Ba3ZrTi2O9 (Cmmm): reaching a target density by varying the strain along [100] under uniaxial stress

Search for Ba3ZrTi2O9 (Cmmm): at what strain along [100] under uniaxial stress is the density equal to 6.161 g/cm³, within 0.005 g/cm³? Each run is a PET-OMAD-S calculation in UPET 0.3.1. Runs are available only at -1.6, -0.8, 0, +0.8 and +1.6 %.

Run 1 at 0 % gives 6.211 g/cm³. Current value: too high. It is known that stretching a crystal usually lowers its density. That points to +1.6 %, which gives 6.158 g/cm³. This meets the target. At +1.6 % the value is 6.158 g/cm³. The search took two runs. For exactly 6.161 g/cm³, interpolation between runs gives about +1.509 %.